Out of 9 crystals of space group P-3m1, which has a Young's modulus of 36.09 GPa, within 5.00 GPa? I computed candidates one after another with LDA in VASP 6.6.1. Here are the candidates with their volume per atom, taken from earlier calculations:

| candidate | volume per atom (Å³) |
|---|---|
| Y3MgTl2 | 25.108 |
| ScInCu2O4 | 12.747 |
| K2PdC2 | 22.197 |
| Sc2AlN3 | 10.003 |
| ScAlCu2O4 | 10.952 |
| LiAuSn2 | 21.078 |
| ScGaCu2O4 | 11.428 |
| Cs2PdC2 | 26.990 |
| BaCa2Sb2 | 36.557 |

For crystals of space group P-3m1, previous calculations show volume per atom and Young's modulus mostly moving in opposite directions: a larger volume per atom, a lower Young's modulus. The choice follows from that.

Starting with ScAlCu2O4: 160.47 GPa.

Too high. A larger volume per atom should help, so K2PdC2 (22.197 Å³) comes next and yields 47.73 GPa.

By a linear estimate the target needs a volume per atom of about 23.358 Å³. I ran Y3MgTl2 (25.108 Å³), the nearest remaining, and got 79.81 GPa.

That went against the rule of thumb: Y3MgTl2 is further from the target, so more than the volume per atom matters. Since the value is too high, the next candidate is Cs2PdC2, whose volume per atom is larger (26.990 Å³). Result: 37.91 GPa.

It matches 36.09 GPa, which ends the search after four runs.